The task was to find which of 11 crystals that contain iron had a formation energy of -1.270 eV/atom, within 0.050 eV/atom. The formation energy was calculated with PBE in the unnamed plane-wave code for one candidate at a time. For each candidate, the mean nearest-neighbour distance was available from previous calculations. These values are listed here.

```
candidate            mean nearest-neighbour distance (Å)
FeNi5O6 (C2/m)                                     2.095
Fe4Pd3 (R-3m)                                      2.536
Fe2RuBiO6 (R3)                                     2.000
MnFe7N2 (P4/mmm)                                   2.053
Li4Mn3FeAs4O16 (Pm)                                1.838
Fe7Co4Pt3 (P4/mmm)                                 2.536
Fe5Pt (Cmmm)                                       2.510
GaFeSb2O6 (R3)                                     1.947
Mn2FeCo3Ni6 (Pmm2)                                 2.500
MnFeCoNi (P4mm)                                    2.475
Fe3Co5 (Pmm2)                                      2.429
```

Previous results for crystals that contain iron pointed to a higher formation energy in those with a larger mean nearest-neighbour distance, and this served as the guide for the search.

The calculation for the first candidate, Fe5Pt, gave -0.063 eV/atom.

Because the last result was too high, GaFeSb2O6, with a smaller mean nearest-neighbour distance of 1.947 Å, was calculated next and gave -1.303 eV/atom.

This time the target was met: GaFeSb2O6 gave -1.303 eV/atom, after two runs in total.